The aim is to identify, among 9 crystals that contain oxygen, a crystal with a density within 0.200 g/cm³ of 9.353 g/cm³. The density is obtained with PET-OMat-S in UPET 0.3.1 for a single candidate at a time. The following table gives the mean atomic mass of every candidate, which is available beforehand:

\begin{tabular}{lrr}
\hline
candidate & structure & mean atomic mass (u) \\
\hline
HfSnPb2O6 & Pmm2 & 81 \\
SiCO4 & P6\_3 & 17 \\
HfTiGe2O8 & Immm & 42 \\
GaInCdO4 & Imma & 52 \\
LiCo2O4 & Imma & 27 \\
Ca2ScTaO6 & I4/m & 40 \\
Ba2LaNbO6 & Fm-3m & 60 \\
NaAlO2 & Pna2\_1 & 20 \\
Ba2CaOsO6 & Fm-3m & 60 \\
\hline
\end{tabular}

For crystals that contain oxygen, previous results indicate that the density is mostly higher where the mean atomic mass is higher. The choice of the next candidate is based on this trend.

1. The first candidate is GaInCdO4, for which the density comes out as 6.483 g/cm³.
2. This is too low, so a crystal with a higher mean atomic mass is taken next: HfSnPb2O6, whose mean atomic mass is 81 u. It gives 9.301 g/cm³.

Since this result is within the tolerance, the crystal in question is the one looked for.